We require the pressure that brings the mean nearest-neighbour distance of Rh (fcc) to 2.709 Å (tolerance 0.002 Å). Runs were made with tblite at the GFN1-xTB level. Runs are limited to 0, 3, 6 and 12 GPa, and no intermediate settings are available.

The initial run was made at 0 GPa and gave 2.721 Å. With the current result too high, the search moves to 3 GPa, because pressure usually brings the atoms closer together. The new value is 2.708 Å. The value falls within tolerance, which concludes the search after two runs.